## Finding the strain along [0001] under uniaxial stress that gives TiAl10W (P312) a wanted mean nearest-neighbour distance

For TiAl10W (P312), the mean nearest-neighbour distance is to be brought to 2.728 Å, within 0.002 Å, by choosing the strain along [0001] under uniaxial stress. Calculations with PBEsol in VASP at different settings settle the question. Here the available settings are -3, -2, -1 and 0 %, and results exist for no others.

A first calculation at −1 % yields 2.743 Å. The result up to now is too high. It is known that stretching a crystal usually moves its atoms apart, so the setting should be changed in that sense, and we therefore try −3 %, obtaining 2.714 Å. A linear estimate based on the last two runs gives about −2.0 %. The nearest possible setting, −2 %, yields 2.728 Å. That is close enough to the target, and the search is complete after three runs.